Finding the pressure that gives AlGaSbAs (R3m) the wanted band gap

The goal is a band gap of 0.28 eV for AlGaSbAs (R3m), within 0.01 eV. We change the pressure and calculate the band gap with PBEsol, using Quantum ESPRESSO 7.5. The structures used here come from an earlier relaxation with PBE, which is another method. The available settings are 0, 1, 2 and 3 GPa. No other values can be used.

First we calculate at 0 GPa. This gives 0.20 eV.

Our first run took an end setting. The value came out too low. So we can only move in one direction. We try 2 GPa and get 0.35 eV.

We draw a straight line through the last two results. It meets the target at about 1.1 GPa. We run at 1 GPa, the closest setting we have, and get 0.28 eV.

This lies within the tolerance. The search took three runs.